# Target minimum direct gap within crystals that contain sodium

Candidates are calculated one after another until one has a minimum direct gap of 4.082 eV, within 0.200 eV. The pool holds 9 crystals that contain sodium. The method is GLLB-SC in GPAW. The structures used here come from an earlier relaxation with PBEsol. The candidates and their known mean atomic masses are listed below.

| candidate | mean atomic mass (u) |
|---|---|
| Na2HfMoO6 (R3) | 42 |
| Na3CuO2 (Ibam) | 27 |
| NaBiS2 (I4_1/amd) | 74 |
| NaScHf2O6 (Pmm2) | 52 |
| NaSbN2 (R-3m) | 43 |
| NaBiO3 (R-3) | 56 |
| NaCuO2 (C2/m) | 30 |
| Na2CdSnSe4 (C2/m) | 74 |
| NaBF4 (Cmcm) | 18 |

This search draws on earlier results for crystals that contain sodium. In those, the minimum direct gap was mostly smaller when the mean atomic mass was higher. The next candidate is chosen accordingly.

The first candidate is NaScHf2O6. Its minimum direct gap comes out as 6.439 eV.

The target is lower. Hence NaBiS2 is tried, whose mean atomic mass is higher at 74 u. Its value is 1.722 eV.

A result that is too low calls for a lower mean atomic mass. The candidate NaBiO3 has 56 u. It yields 3.259 eV.

The search ends without a match. The results so far and the rule that guided the search place the wanted mean atomic mass between 52 u and 56 u. No untried candidate has a mean atomic mass in that range. The closest result was that of NaBiO3, at 3.259 eV.